For WN (WC type), the share of N replaced by P is sought at which the lattice parameter a equals 3.201 Å to within 0.020 Å. The runs are done with mBEEF in VASP 6.6.1. Runs are available only at 0, 33.3, 66.7, 83.3 and 100 %.

The run at 33.3 % comes first and gives 2.988 Å. This is too low, and one run does not show which way to go. A second run at 83.3 % gives 3.159 Å. A linear estimate from the last two results puts the target near 96 %. The closest setting is 100 %, which gives 3.209 Å. At 100 %, the value 3.209 Å lies within the tolerance, and the search ends after three runs.

The table below lists all runs described above, in the order in which they were made.

| share replaced (%) | a (Å) |
|---|---|
| 33.3 | 2.988 |
| 83.3 | 3.159 |
| 100 | 3.209 |